For Zr3Si3N8 (R3), the biaxial strain in the (0001) plane is varied until the calculated mean nearest-neighbour distance equals 1.809 Å within 0.001 Å. All runs use MACE-MPA-0 in MACE 0.3.16. Calculations are available only at the following settings: -4.5, -3, -1.5 and 0 %.

A first calculation at -4.5 % yields 1.805 Å. With the result too low, the next setting is chosen on the side indicated by physics: stretching a crystal usually moves its atoms apart. The run at -3 % returns 1.808 Å. The result is close enough to the target, and the search stops after two runs.